Target: formation energy of -0.337 eV/atom ± 0.020 eV/atom among 9 crystals of space group R-3m that contain sulfur. Candidates are calculated one by one with PBE+D3(BJ) in VASP 6.6.1. Each candidate's mean nearest-neighbour distance is already known from earlier calculations, as listed below.

| candidate | mean nearest-neighbour distance (Å) |
|---|---|
| Sb2S3 | 2.7049 |
| In2Te2S | 2.8697 |
| PbBi6S10 | 2.7959 |
| Bi2Te2S | 3.0104 |
| Bi2S3 | 2.7774 |
| As8S9 | 2.5236 |
| Ta2SiS2 | 2.4996 |
| MgAl2Se2S2 | 2.3020 |
| ZnGa2S4 | 2.2811 |

Among crystals of space group R-3m that contain sulfur, a larger mean nearest-neighbour distance has mostly gone with a higher formation energy in earlier results. The search uses this to pick candidates.

The first candidate is ZnGa2S4. Its formation energy comes out as -0.746 eV/atom. Below target. Next is Sb2S3, with a larger mean nearest-neighbour distance of 2.7049 Å: -0.339 eV/atom. This crystal meets the target within the tolerance. The search stops here.